The search looks for the biaxial strain in the (0001) plane that brings the strain normal to the plane of VW3SeS7 (P3m1) to -0.70 % within 0.08 %, using PBE+D3(BJ) calculations in VASP. Calculations can be run at -2.4, -1.2, +1.2 and +2.4 % and at no other settings.

Run 1 at -2.4 %: 0.79 %.

With the value too high, the search moves toward +1.2 % because a crystal that is stretched in a plane usually gets thinner across it. That run gives -0.37 %.

The linear estimate from the last two runs is about +2.2 %. The next run uses the nearest available setting, +2.4 %, and gives -0.74 %.

The tolerance is met, which completes the search after three runs.